Worked example: a target volume per atom among crystals of space group P6_3/mmc that contain gold

Which of these 10 crystals of space group P6_3/mmc that contain gold reaches a volume per atom of 24.2 Å³, within 0.7 Å³? Candidates are calculated singly with PBE in GPAW 26.7.0.

For each candidate, the mean atomic mass is given:

| candidate | mean atomic mass (u) |
|---|---|
| BaAuBi | 181.1 |
| AlAuO2 | 64.0 |
| KAu2 | 144.3 |
| NaAu2 | 139.0 |
| Au2B3 | 85.3 |
| AuCl | 116.2 |
| LiAuSn | 107.5 |
| InNiAu | 123.5 |
| InAu2 | 169.6 |
| NaAuTe | 115.9 |

For crystals of space group P6_3/mmc that contain gold, earlier results show that those with a higher mean atomic mass mostly have a larger volume per atom, so the choice follows mean atomic mass. We start with Au2B3: 12.2 Å³. To bring the value up, we choose a higher mean atomic mass. KAu2 has 144.3 u and gives 23.8 Å³. This is the crystal sought, found after two runs.